# Search over biaxial strain in the (10-10) plane for the target volume per atom of Al4Ni3Cu2Pt (P3m1)

The goal is the biaxial strain in the (10-10) plane that brings the volume per atom of Al4Ni3Cu2Pt (P3m1) to 14.097 Å³, with a tolerance of 0.010 Å³. The runs use PET-OMat-S in UPET 0.3.1. The search is limited to the settings -0.5, 0, +0.5 and +1 %.

We start at +1 % and obtain 14.140 Å³. Because stretching a crystal usually gives it more volume, a result that is too high points to 0 % as the next setting. That run gives 14.006 Å³.

From a linear estimate on the last two points, the target lies at about +0.68 %. The run at the nearest setting, +0.5 %, gives 14.072 Å³. The target of 14.097 Å³ lies between the results for +0.5 % and +1 %, which are neighbouring settings, but neither result falls within the tolerance. The closest is +0.5 %, with 14.072 Å³. A straight line between the two results reaches the target at about +0.68 %.